### Selecting among crystals that contain gallium by formation energy

We search 12 crystals that contain gallium for one with a formation energy of -0.130 eV/atom. A deviation of up to 0.020 eV/atom is accepted. Each candidate is calculated in turn with PBEsol in VASP.

We know the mean atomic mass of each candidate in advance. The table shows these values.

```json
[
  {"candidate": "Ga4NiCu4Pt (P4mm)", "mean atomic mass (u)": 78.68},
  {"candidate": "GaInSb2 (R-3m)", "mean atomic mass (u)": 107.02},
  {"candidate": "GaIn3P4 (Amm2)", "mean atomic mass (u)": 67.26},
  {"candidate": "ScGa2BN4 (Pm)", "mean atomic mass (u)": 31.41},
  {"candidate": "AlGa3SbP5 (R3m)", "mean atomic mass (u)": 51.28},
  {"candidate": "LiGa (Fd-3m)", "mean atomic mass (u)": 38.33},
  {"candidate": "Ga5InN6 (R3)", "mean atomic mass (u)": 45.62},
  {"candidate": "MnGaCu2Te4 (I-4)", "mean atomic mass (u)": 95.27},
  {"candidate": "AlGaIn3As5 (Cm)", "mean atomic mass (u)": 81.58},
  {"candidate": "ZrZn2Ga (P4/mmm)", "mean atomic mass (u)": 72.93},
  {"candidate": "Ga2BN3 (R3)", "mean atomic mass (u)": 32.05},
  {"candidate": "Ga6Sb2As3P (P1)", "mean atomic mass (u)": 76.47}
]
```

Earlier results for crystals that contain gallium help here. In them, mean atomic mass and formation energy mostly increase together. The choice of candidate follows from this.

The first crystal tried is AlGa3SbP5. The result is -0.210 eV/atom.

This result is too low. A crystal with a higher mean atomic mass is tried next. That is ZrZn2Ga, with a mean atomic mass of 72.93 u. It gives -0.460 eV/atom.

ZrZn2Ga did not bring the value closer to the target. The rule of thumb fails in this case. So the mean atomic mass does not settle everything. We go on with the search. Since the result is too low, the next candidate has a higher mean atomic mass. It is GaInSb2, whose mean atomic mass is 107.02 u. The calculation gives 0.021 eV/atom.

A linear estimate suggests a mean atomic mass of about 96.32 u. No remaining candidate is closer to this than MnGaCu2Te4, at 95.27 u. The calculation gives -0.117 eV/atom.

At -0.117 eV/atom, MnGaCu2Te4 meets the target. This took four runs.